### Finding the pressure that gives ScTaO4 (Pc) a chosen volume per atom

For ScTaO4 (Pc), we look for the pressure at which the volume per atom comes to 10.56 Å³, within 0.03 Å³. Each run is a calculation with PBEsol in VASP. Calculations are available only at the following settings: 0, 3, 6 and 12 GPa.

At 0 GPa, the first calculation gives 10.75 Å³. The value so far is too high. Since pressure lowers the volume per atom, the next setting should lie on the side this indicates, so we try 3 GPa. It gives 10.56 Å³. This lies close enough to the target, and we stop here.